SrF2 (fluorite): the share of Sr replaced by Ba that gives the wanted entropy at 298 K

At which share of Sr replaced by Ba does the entropy at 298 K of SrF2 (fluorite) come to 27.7 J/(K·mol of atoms), within 0.3 J/(K·mol of atoms)? This is determined with PET-OMAD-S in UPET 0.3.1. Calculations are available for 0, 25, 50, 75 and 100 % only.

At 100 %, the first run yields 33.0 J/(K·mol of atoms).

The first run was made at the extreme setting and gave a value that is too high, so only settings on one side remain. The next run, at 75 %, gives 31.7 J/(K·mol of atoms).

The change was in the right direction but too small. A run further on, at 25 %, gives 29.1 J/(K·mol of atoms).

The direction was correct, though the target was not yet reached. At 0 %, further along, 27.6 J/(K·mol of atoms) is obtained.

The target of 27.7 J/(K·mol of atoms) is met within the tolerance, and the search is stopped.

Interpolation between the runs places exactly 27.7 J/(K·mol of atoms) at about 1.7 %.

The complete sequence of runs is given in the table below.

\begin{tabular}{lr}
\hline
share replaced (\%) & entropy at 298 K (J/(K·mol of atoms)) \\
\hline
100 & 33.0 \\
75 & 31.7 \\
25 & 29.1 \\
0 & 27.6 \\
\hline
\end{tabular}